The goal is a volume per atom of 25.226 Å³ for CdS (wurtzite), with a tolerance of 0.050 Å³, and the setting we vary is the biaxial strain in the (0001) plane. Each run is a PBEsol calculation in VASP 6.6.1. Runs exist for -1, 0, +1 and +2 %. Those are the only settings we can pick from.

Our first setting is 0 %, and it gives 24.818 Å³. The value so far is too low. We know that stretching a crystal usually gives it more volume, so the next setting should lie on the side that corrects this. That points to +1 %, which gives 25.074 Å³. Using a straight line through the two latest runs, we'd expect the target at about +1.6 %. We run the nearest setting, +2 %, and get 25.322 Å³. The search ends without a match. Settings +1 % and +2 % are neighbours, and the target of 25.226 Å³ lies between their results, but neither result is within the tolerance. The closer of the two is +2 %, at 25.322 Å³. Drawing a straight line between the two results, the target would be reached at about +1.6 %.